At which biaxial strain in the (100) plane does the mean nearest-neighbour distance of BiSb3Te5Se (Cm) reach 3.004 Å, within 0.001 Å? We answer this with SevenNet-0+D3(BJ) calculations in SevenNet 0.13.0. Runs can be performed at -4.5, -3, -1.5 and 0 %, but not at any intermediate setting.

We start at -3 %, which gives 2.989 Å. The result so far is too low. Since stretching a crystal usually moves its atoms apart, we move to -1.5 %, which gives 2.998 Å. Drawing a straight line through the latest two points puts the target near -0.5 %. At 0 %, the closest setting, the result is 3.004 Å. This matches the target of 3.004 Å within the tolerance, so the search ends.